This part concerns HfTiPb2O6 (P4/mmm). Using PBEsol calculations in VASP, I search for the pressure at which its density is 9.666 g/cm³, give or take 0.020 g/cm³. For this question I am limited to the settings 0, 2, 4 and 8 GPa, and I cannot place runs between them.

At 0 GPa I get 9.459 g/cm³.

The value so far was too low. Since pressure raises the density, I moved to 4 GPa, on the side this points to, and obtained 9.656 g/cm³.

This is within the tolerance, so I stopped the search after two runs.